The question is at which biaxial strain in the (100) plane the density of PtIrW2 (Pmm2) comes to 20.72 g/cm³, within 0.03 g/cm³. The runs use optB88-vdW in SIESTA. Runs are possible only at -2.25, -1.5, -0.75 and 0 %.

Start at 0 %. The run gives 20.37 g/cm³. The value so far is too low. Since stretching a crystal usually lowers its density, the next setting is −1.5 %. It gives 20.74 g/cm³.

This is within the tolerance. The search ends. An interpolation between runs gives about −1.419 % for exactly 20.72 g/cm³.